### Matching a target onset of strong absorption within a set of crystals with the cubic perovskite structure

Which of 11 crystals with the cubic perovskite structure has an onset of strong absorption of 7.3 eV, within 0.1 eV? To find out, we calculate the onset of strong absorption for one candidate after another with HSE06 in VASP 6.6.1. Earlier calculations already give the minimum direct gap of each candidate, as listed in the table below.

\begin{tabular}{lr}
\hline
candidate & minimum direct gap (eV) \\
\hline
TiGeO3 & 3.175 \\
HfGeO3 & 2.902 \\
KCdF3 & 6.848 \\
RbCdF3 & 6.782 \\
GeSiO3 & 3.514 \\
ZrGeO3 & 2.847 \\
LaAlO3 & 5.054 \\
CsCdF3 & 6.513 \\
NaCdF3 & 6.471 \\
SrTiO3 & 3.705 \\
LaYO3 & 3.466 \\
\hline
\end{tabular}

For crystals with the cubic perovskite structure, earlier results suggest that the minimum direct gap and the onset of strong absorption mostly rise together, so those with a larger minimum direct gap tend to have a higher onset of strong absorption. This guides the choice. A first calculation for LaYO3 gives an onset of strong absorption of 4.9 eV. Below target. A candidate with a larger minimum direct gap is taken: CsCdF3, minimum direct gap = 6.513 eV, giving 7.4 eV. Since the result agrees with the target value, 7.3 eV, within the tolerance, this is the crystal we wanted.